Finding the share of Ga replaced by B that gives GaAs (zinc blende) a target maximum zone-centre vibration frequency

For GaAs (zinc blende), we look for the share of Ga replaced by B that gives a maximum zone-centre vibration frequency of 577 cm⁻¹ within 20 cm⁻¹, using PBEsol calculations in VASP. Runs are possible only at 0, 25, 50, 75 and 100 %, and the search therefore stays within this set.

We start at 100 % and obtain 728 cm⁻¹. With the first setting at the edge of the range and its value too high, the search has only one direction to go. It proceeds to 75 %, which gives 640 cm⁻¹. A straight line through the two latest runs points to about 57 %. The closest available setting, 50 %, returns 607 cm⁻¹. Drawing a straight line through the last two results, we expect the target at about 27 %. The run at 25 %, the nearest setting, yields 525 cm⁻¹. The search ends without a match. Settings 25 % and 50 % sit next to each other and their results enclose 577 cm⁻¹, yet both miss the tolerance. The nearer one is 50 % at 607 cm⁻¹. Interpolating linearly between them gives roughly 41 %.